**Pressure needed for ZrHfTi2Si4 (Pmmm) to reach a target density**

Calculations with r2SCAN in VASP 6.6.1 were run to find the pressure that brought the density of ZrHfTi2Si4 (Pmmm) to 6.31 g/cm³ within 0.03 g/cm³. The available runs covered 0, 3, 6 and 12 GPa, and nothing in between or beyond.

The search started at 0 GPa, which gave 6.16 g/cm³. It was known that pressure raises the density. As the current value was too low, the search moved to 6 GPa, which gave 6.45 g/cm³.

A straight-line estimate through the last two results gave roughly 3.1 GPa. Rounded to the nearest available setting, 3 GPa, this yielded 6.31 g/cm³. At 3 GPa, the value of 6.31 g/cm³ was within tolerance, and the search ended after three runs.